# Identification of a crystal with a prescribed ionisation energy among films that contain tellurium

To identify which of 14 films that contain tellurium reaches an ionisation energy of 5.78 eV within 0.04 eV, the ionisation energy is calculated candidate by candidate with PBE as implemented in GPAW 26.7.0.

The band gap of each candidate, known from earlier calculations, is listed in the following table.

```
candidate             crystal structure                     film  band gap (eV)
ZnCdTeSe(11-20)                    P3m1                    4.3 Å          2.358
Sb4Te3Se3(010)                     C2/m                    6.2 Å          0.222
Ge2SnTeSe2(11-20)                  P3m1                    4.2 Å          1.016
ZnTe(110)                   zinc blende                    6.6 Å          1.684
Zn3Cd3TeSe3S2(10-10)               P31m                    6.3 Å          1.958
Ge2SnTe2Se(010)                      Cm                    6.3 Å          0.763
LiGaTe2(11-20)                        –  11 Å, Te at the surface          0.677
Mg4Te3Se(010)                        Cm                    9.0 Å          2.558
MgCd2Te3(11-20)                    P3m1                    4.7 Å          2.201
Cd2HgTe3(100)                     I-4m2                    4.7 Å          1.540
HgZnTe2(11-20)                      R3m                    4.5 Å          1.700
AlCuTe2(11-20)                     R-3m                    4.0 Å          1.947
ZnHg2Te3(010)                      Imm2                   20.6 Å          0.354
PbTe(001)                     rock salt                    9.8 Å          0.857
```

Earlier results for films that contain tellurium show that those with a larger band gap mostly have a higher ionisation energy. This trend was used to guide the choice of candidates.

The first candidate is AlCuTe2(11-20), for which an ionisation energy of 5.29 eV is obtained. This result is too low, so a crystal with a larger band gap is taken next: Mg4Te3Se(010), with a band gap of 2.558 eV. It gives 5.91 eV. A linear estimate from the two most recent results suggests a band gap of roughly 2.430 eV. The closest candidate left is ZnCdTeSe(11-20), at 2.358 eV, which yields 5.78 eV. The target of 5.78 eV is reached within the tolerance, and the search was completed after three runs with this crystal.